**Solution: the biaxial strain in the (001) plane needed for a given volume per atom of MoSi2 (I4/mmm)**

We look for the biaxial strain in the (001) plane that brings the volume per atom of MoSi2 (I4/mmm) to 13.819 Å³, allowing a deviation of 0.050 Å³. Each run uses PBEsol in GPAW. Runs are possible at -2.4, -1.2, 0, +1.2 and +2.4 % and at no other setting.

The search begins with a run at -1.2 %, which gives 13.058 Å³.

The value so far is too low. Since stretching a crystal usually gives it more volume, the next setting to try is 0 %, which gives 13.313 Å³.

A linear estimate based on the last two runs gives about +2.4 %. Running at the nearest setting, +2.4 %, yields 13.848 Å³.

Since this value lies within the tolerance, no further run is needed.